## Finding the biaxial strain in the (110) plane at which Si5GeN8 (I-4) reaches a given band gap

Using r2SCAN in GPAW, we search for the biaxial strain in the (110) plane at which the band gap of Si5GeN8 (I-4) lies within 0.02 eV of 3.97 eV. We are restricted to the settings -2, -1, 0, +1 and +2 %, and no other runs can be performed.

We begin at 0 % and obtain 4.29 eV. That lies too high, but with only one result we cannot yet tell which way to move. A second run at -1 % gives 4.31 eV. The last step went the wrong way, so we try +1 %, on the other side. This gives 4.14 eV. A linear estimate from the last two points puts the target at roughly +3.0 %, so the next run is at +2 %, the nearest setting we can use. It yields 3.97 eV. The result is within the tolerance of the target, so we stop here, having made four runs.